To find which of 10 crystals of three elements reaches a minimum direct gap of 2.692 eV within 0.200 eV, the minimum direct gap is calculated for one candidate after another with r2SCAN in VASP 6.6.1. The table lists the mean nearest-neighbour distance of every candidate, taken from earlier calculations.

<table>
<tr><th>candidate</th><th>mean nearest-neighbour distance (Å)</th></tr>
<tr><td>ZnBe2F6 (C222)</td><td>1.58</td></tr>
<tr><td>K3SiH7 (P4/mbm)</td><td>2.01</td></tr>
<tr><td>Hf2SN2 (P-3m1)</td><td>2.25</td></tr>
<tr><td>ZrSiO4 (I4_1/amd)</td><td>1.71</td></tr>
<tr><td>Al5As4P (R3m)</td><td>2.43</td></tr>
<tr><td>HgPbTe2 (P3m1)</td><td>2.92</td></tr>
<tr><td>HfNiSn (half-Heusler)</td><td>2.63</td></tr>
<tr><td>Cd5Te4Se (Imm2)</td><td>2.77</td></tr>
<tr><td>ScInO3 (P3m1)</td><td>2.12</td></tr>
<tr><td>MgHgTe2 (R3m)</td><td>2.81</td></tr>
</table>

Earlier results for crystals of three elements show that those with a larger mean nearest-neighbour distance mostly have a smaller minimum direct gap. This guides the choice.

Starting with MgHgTe2 gives a minimum direct gap of 0.597 eV.

The value is below the target, so Hf2SN2 comes next. Its mean nearest-neighbour distance, 2.25 Å, is smaller, and its result is 2.316 eV.

From the last two points, a linear estimate points to a mean nearest-neighbour distance of roughly 2.13 Å. ScInO3, with 2.12 Å, is the nearest candidate left. Its result is 2.740 eV.

It matches the target of 2.692 eV. Search complete after three runs.